Which of the crystals of space group P-43m reaches a wanted maximum zone-centre phonon frequency without LO shift

I look among 11 crystals of space group P-43m for one with a maximum zone-centre phonon frequency without LO shift of 644.69 cm⁻¹ within 20.00 cm⁻¹, calculating each candidate in turn with WC in SIESTA.

The table gives the volume per atom of each candidate, taken from earlier calculations.

| candidate | volume per atom (Å³) |
|---|---|
| Nb4GeC3 | 16.2 |
| AlIn3P4 | 24.5 |
| Hg3PbTe4 | 36.6 |
| AlIn3Sb4 | 33.6 |
| VCu3S4 | 19.0 |
| VCu3Se4 | 21.0 |
| Zn3PbTe4 | 32.0 |
| Si4GeC3 | 12.8 |
| VCu3Te4 | 24.2 |
| Ta4GeC3 | 16.0 |
| Si3Bi4 | 31.1 |

For crystals of space group P-43m, a larger volume per atom has mostly gone with a lower maximum zone-centre phonon frequency without LO shift in earlier results, and this guided my choice.

Starting with Hg3PbTe4, I obtain a maximum zone-centre phonon frequency without LO shift of 141.65 cm⁻¹. The result is too low. I move to a smaller volume per atom and try Ta4GeC3 (16.0 Å³), which gives 698.26 cm⁻¹. A linear estimate from the last two results points to a volume per atom near 18.0 Å³. The closest remaining candidate is VCu3S4, at 19.0 Å³, which gives 447.29 cm⁻¹. A linear estimate gives a volume per atom of about 16.6 Å³. The nearest remaining candidate is Nb4GeC3 with 16.2 Å³, and its result is 655.49 cm⁻¹. This crystal meets the target of 644.69 cm⁻¹, which ends the search.